The question is which of 15 crystals that contain gallium has a density of 9.1 g/cm³, within 0.2 g/cm³. I calculate the density with PBEsol in GPAW 26.7.0, one candidate at a time.

The table below gives the known mean atomic mass of each candidate.

```
candidate          mean atomic mass (u)
GaAlAs2 (I-42d)                      62
ScAlGa2O6 (R3)                       31
CaGa2 (R-3m)                         60
AlGa2In4As7 (C2)                     82
ZnGaInSe4 (I-4)                      81
Ga2CdS4 (Cccm)                       54
TaGaGeC (P3m1)                       84
GaAuSe2 (P-3m1)                     106
Ga3Ni2 (P-3m1)                       65
Sc4ZnGa2Ru (R-3m)                    61
GaSb (wurtzite)                      96
LiGa3Tl3Bi (P4mm)                   130
Y6AlGaC2 (Fm-3m)                     65
BaAl2Ga2 (C2/m)                      66
Ga3Te2S (P-3m1)                      83
```

I picked the candidate using earlier results for crystals that contain gallium, where the density is mostly higher when the mean atomic mass is higher. The first candidate is ScAlGa2O6, with a density of 5.1 g/cm³. The value lies below the target, which points to a higher mean atomic mass. The next candidate is TaGaGeC, with 84 u, and it yields 8.7 g/cm³. The straight line through the last two results meets the target near a mean atomic mass of 90 u, so I ran GaSb, whose mean atomic mass of 96 u is the closest left. It gives 5.6 g/cm³. Contrary to the rule, GaSb ends up further from the target. Mean atomic mass does not decide everything, and the search goes on. Since the result is below the target, I picked a crystal with a higher mean atomic mass: LiGa3Tl3Bi, at 130 u. It gives 9.2 g/cm³. That matches the target of 9.1 g/cm³, and the search ends after four runs.